Which of the crystals of four elements has the wanted formation energy

This search looks among 12 crystals of four elements for one with a formation energy of -3.37 eV/atom, within 0.10 eV/atom. Candidates are calculated one by one with SevenNet-0 in SevenNet.

The table below shows the mean nearest-neighbour distance for each candidate. The values come from earlier calculations.

```
candidate	mean nearest-neighbour distance (Å)
ZrTiPb2O6 (P4mm)	2.05
Cs2Sr2BrCl5 (I4/mmm)	3.11
Ba2SiN2Cl2 (C2/m)	2.40
SrZrNi2Sb2 (R3m)	2.67
CoNi7Si4Ge4 (Pm)	2.33
In5SbAs2P2 (R3m)	2.64
CaOsTeO2 (P4/mmm)	2.34
LuSc2AlO6 (R3)	2.01
ZrTi2GeO8 (Imm2)	1.95
AlGaAuSb3 (Imm2)	2.69
K5AuSeC (R3m)	2.83
Sr2HfTiO6 (Pmm2)	2.10
```

We choose candidates using a trend in earlier results for crystals of four elements. In these, the formation energy is mostly higher when the mean nearest-neighbour distance is larger.

In5SbAs2P2 is the first candidate. It gives -0.18 eV/atom.

Since the value is too high, we move to a smaller mean nearest-neighbour distance. The candidate is LuSc2AlO6 (2.01 Å), which gives -3.42 eV/atom.

This crystal meets the target. The search took two runs.